**Locating a crystal of a given ionisation energy among films that contain silicon**

The target is an ionisation energy of 6.97 eV, within 0.10 eV, among 10 films that contain silicon. We evaluate the candidates singly with LDA in Quantum ESPRESSO. Each candidate already has a calculated band gap, shown in the table.

```
candidate         crystal structure                    film  band gap (eV)
Si2GeC(11-20)                  P3m1                   3.4 Å           0.61
Si15As2N18(0001)                  –  7 Å, As at the surface           1.20
Sc2TiSiO7(010)                   Cm                   4.3 Å           3.27
MgSiO3(001)                    Pnma                   9.5 Å           3.59
SiGeN2O(010)                     Cc                   5.6 Å           2.02
Y2Ni2SiTe(11-20)                R3m                   8.6 Å           0.17
SiGe(001)                      Pmma        22.0 Å, H-capped           0.56
SiGeO4(100)                 P-42_1m                   8.5 Å           3.10
Si3N4(0001)                  P6_3/m                   4.3 Å           1.29
TiSiO4(010)                    Cmmm                   9.4 Å           0.57
```

Among films that contain silicon, a larger band gap mostly goes with a higher ionisation energy, according to earlier results. The search uses this to pick the next candidate.

The search starts with Sc2TiSiO7(010) and yields 5.64 eV. The result falls short of the target. We therefore pick MgSiO3(001), whose band gap is larger at 3.59 eV, and obtain 7.00 eV. It is the crystal the search is after, so no further candidate is checked.